LaAlO3 (R-3c): finding the pressure that gives the wanted static permittivity

I want to know at which pressure the static permittivity of LaAlO3 (R-3c) reaches 24.0, within 0.2. I answer this with PBEsol calculations in VASP 6.6.1. The available runs cover 0, 3, 6 and 12 GPa and nothing in between.

My first calculation is at 12 GPa. It gives 22.3. My first run used a setting at one end of the available range, and the value came out too low. That left only the settings on one side. I ran 6 GPa next, and it gave 24.1. That is within the tolerance, so I ended the search here after two runs.